# Target band gap: a search among crystals of two elements

The task is to find a crystal with a band gap of 0.79 eV, within 0.10 eV, among 9 crystals of two elements. Calculations run one by one with HSE06+D3(BJ) in VASP. Relaxation of the structures preceded these runs and used r2SCAN+D3(BJ).

The table lists the mean atomic mass of all candidates, known beforehand.

```
candidate,structure,mean atomic mass (u)
PI5,P4/nmm,110.9
TaS2,R-3m,81.7
PBr5,P4/nmm,71.7
AsS,rock salt,53.5
GeS2,P3_121,45.6
PCl5,P4/nmm,34.7
MoS2,P6_3/mmc,53.4
WSe2,R3m,113.9
AuCl3,P2_1/c,75.8
```

The search relies on earlier results for crystals of two elements. In these, the band gap is mostly smaller where the mean atomic mass is higher.

Candidate 1 is GeS2. The calculated band gap is 2.96 eV. That is too high. Next comes a crystal with a higher mean atomic mass: PI5, at 110.9 u. It gives 0.00 eV. That is too low. Next comes a crystal with a lower mean atomic mass: TaS2, at 81.7 u. It gives 0.00 eV. Too low. So the next pick has a lower mean atomic mass. PBr5, with 71.7 u, gives 0.76 eV. This is the crystal that was looked for. The search ends here.